At which share of O replaced by S does the lattice parameter c of Li3AlGa2O6 (C2/m) reach 5.2491 Å, to within 0.0600 Å? Calculations with WC in SIESTA answer the question. The available runs cover 0, 16.7, 83.3 and 100 % and nothing in between.

The first run, at 0 %, gives 5.1118 Å. With the first run at an extreme setting already falling short, the search can move in one direction only. It continues with 83.3 % and obtains 6.2653 Å.

A linear estimate based on the last two runs lands at about 10 %, so the next run uses 16.7 %, the nearest available setting. It gives 5.2889 Å. The value meets the target of 5.2491 Å within the tolerance. The search is complete after three runs.